# Finding a crystal with a target bulk modulus among crystals that contain silver

The aim is to find which of 10 crystals that contain silver has a bulk modulus of 102.28 GPa within 5.00 GPa. Calculations with PBEsol in VASP 6.6.1 treat the candidates one after the other. The table below gives the formation energy of every candidate from earlier calculations.

```
candidate     structure  formation energy (eV/atom)
YAg2Sn          Heusler                     -0.4220
InCuAg2            P3m1                      0.1099
Ta7Ag             Im-3m                      0.1202
SrAg2As2         P4/nmm                     -0.4642
AgAuPd2         Heusler                     -0.0360
AlAgTeSe     I2_12_12_1                     -0.4197
Mg4Ag4Bi3Sb       P-43m                     -0.1736
Al2CuAgS4         I-42m                     -0.7702
TiAl2Ag           I-4m2                     -0.1877
RbAg3Br4          Pm-3m                     -0.5994
```

Earlier results for crystals that contain silver show that those with a higher formation energy mostly have a higher bulk modulus, and this guides the choice of candidates.

For Ta7Ag, the first candidate, the calculation gives 203.14 GPa. The result lies above the target, which points to SrAg2As2 with its lower formation energy of -0.4642 eV/atom. It yields 73.69 GPa. A linear estimate from the last two results places the target near a formation energy of -0.3351 eV/atom. The nearest remaining candidate, AlAgTeSe with -0.4197 eV/atom, yields 53.83 GPa. AlAgTeSe departs from the expected trend and moves the value away from the target. Other factors than the formation energy play a role, and the search continues. A higher formation energy should raise the result, so we calculate Mg4Ag4Bi3Sb, with -0.1736 eV/atom, and find 61.41 GPa. To bring the value up, we move to InCuAg2, which has a higher formation energy (0.1099 eV/atom). Its result is 100.39 GPa. With this result inside the tolerance, the search identifies this crystal and concludes after five runs.